## Setting strain along [111] under uniaxial stress so that TiN (rock salt) has the wanted mean nearest-neighbour distance

Question: at which strain along [111] under uniaxial stress does the mean nearest-neighbour distance of TiN (rock salt) reach 2.130 Å, within 0.001 Å? Answered with PBE calculations in Quantum ESPRESSO. Only the settings -0.8, 0, +0.8 and +1.6 % are open for runs.

Initial setting 0 % gives 2.124 Å. The value so far is too low. Since stretching a crystal usually moves its atoms apart, the next setting is +1.6 %, which gives 2.130 Å. This is within the tolerance, so the search ends.